This section looks for an ionisation energy of 7.355 eV, within 0.100 eV, among 12 films with (100) faces. We compute the ionisation energy of each candidate separately, with PBE+D3(BJ) in SIESTA. These calculations start from structures relaxed beforehand with PBE. Earlier calculations provide the band gap for each candidate, as listed in the table.

| candidate | crystal structure | film | band gap (eV) |
|---|---|---|---|
| InAlN2(100) | Pna2_1 | 14.4 Å | 0.986 |
| GeO2(100) | rutile | 11.2 Å | 1.580 |
| Al3Ga2As5(100) | I-4m2 | 8.1 Å | 1.186 |
| Al2Ga3Sb5(100) | I-4m2 | 8.8 Å | 0.693 |
| ZnCd2Se3(100) | I-4m2 | 4.3 Å | 2.209 |
| K4I2O(100) | I4/mmm | 13.4 Å | 1.224 |
| Ga2TeS2(100) | I4_1md | 14.5 Å | 1.788 |
| Rb2S3(100) | Cmc2_1 | 11.3 Å | 1.409 |
| MgZnO2(100) | Pmn2_1 | 8.3 Å | 2.245 |
| CdSO4(100) | Pmn2_1 | 13.1 Å | 2.714 |
| ZnCd2Te3(100) | I-4m2 | 6.8 Å | 1.672 |
| ZnSiN2(100) | Pna2_1 | 7.9 Å | 2.097 |

Earlier work on films with (100) faces shows a trend. A larger band gap mostly comes with a higher ionisation energy. The next candidate is chosen with this in mind. Al3Ga2As5(100) is calculated first. It gives 5.137 eV. Too low. The next candidate should have a larger band gap. ZnSiN2(100), at 2.097 eV, gives 5.377 eV. This is too low. So a crystal with a larger band gap is next: MgZnO2(100), with a band gap of 2.245 eV. It gives 5.625 eV. The value falls short of the target. A larger band gap is called for. CdSO4(100) has 2.714 eV and gives 7.327 eV. This is the crystal that was looked for. The search took four runs.